Looking through crystals that contain cobalt for a given formation energy

Which of 9 crystals that contain cobalt has a formation energy of −2.0892 eV/atom, within 0.0300 eV/atom? To find out, the formation energy is calculated with PBEsol in VASP 6.6.1 for one candidate at a time. The mean atomic mass of each candidate is already known and is listed in the table below.

```json
[
  {"candidate": "In2CoNi (P4/mmm)", "mean atomic mass (u)": 87},
  {"candidate": "Co3AuSn4 (C2/m)", "mean atomic mass (u)": 106},
  {"candidate": "TiAlCo (I4mm)", "mean atomic mass (u)": 45},
  {"candidate": "In2CoAu4Sn (Pmm2)", "mean atomic mass (u)": 149},
  {"candidate": "NaCoF4 (Cmmm)", "mean atomic mass (u)": 26},
  {"candidate": "CoNiSiS4 (Cm)", "mean atomic mass (u)": 39},
  {"candidate": "Fe4Co3Rh (P4/mmm)", "mean atomic mass (u)": 63},
  {"candidate": "TiAlCoPt (Pmmm)", "mean atomic mass (u)": 82},
  {"candidate": "Fe3Co6Si2Ge (P-3m1)", "mean atomic mass (u)": 54}
]
```

To guide the choice, we rely on earlier results for crystals that contain cobalt: in these, a higher mean atomic mass is mostly found together with a higher formation energy.

1. Our first calculation is for Fe4Co3Rh, and the result is 0.0067 eV/atom.
2. To bring the value down, the next candidate is CoNiSiS4, with a lower mean atomic mass, namely 39 u. Its result is −0.5339 eV/atom.
3. Since the value is too high, we choose NaCoF4, which has a lower mean atomic mass of 26 u. The calculation yields −2.0997 eV/atom.

Since the result falls within the tolerance, the search ends with this crystal.